# Finding the thickness of a film with (110) faces that gives GaAlSb2 (I-42d) a wanted band gap

I ask at which thickness of a film with (110) faces the band gap of GaAlSb2 (I-42d) reaches 1.22 eV, within 0.03 eV, and answer it with LDA calculations in CP2K 2026.2. The structures used here had been relaxed beforehand with HSE06, not with the method of the calculations themselves. Only the settings 4.3, 8.7, 13 and 17.4 Å are open to calculation.

The run at 8.7 Å comes first and gives 0.70 eV. The value is below the target. A single run does not tell me the direction, so I try 13 Å next and get 0.64 eV. The direction was wrong. At 4.3 Å, on the opposite side, the result is 1.20 eV. This result lies close enough to 1.22 eV, and the search ends after three runs.